The aim is to find the pressure at which PtSi4 (Ccce) has a lattice parameter c of 5.49 Å, within 0.01 Å. Each run is a PBEsol calculation in Quantum ESPRESSO. No settings other than 0, 2.5, 5 and 7.5 GPa can be run.

The search begins at 0 GPa, which gives 5.55 Å. The current value is too high. Since pressure usually shortens the lattice parameters, the next run uses 2.5 GPa, which gives 5.52 Å.

From the last two runs, a linear estimate gives roughly 5.0 GPa. The closest setting that can be used is 5 GPa. It yields 5.49 Å. This matches the target within tolerance. Three runs in total.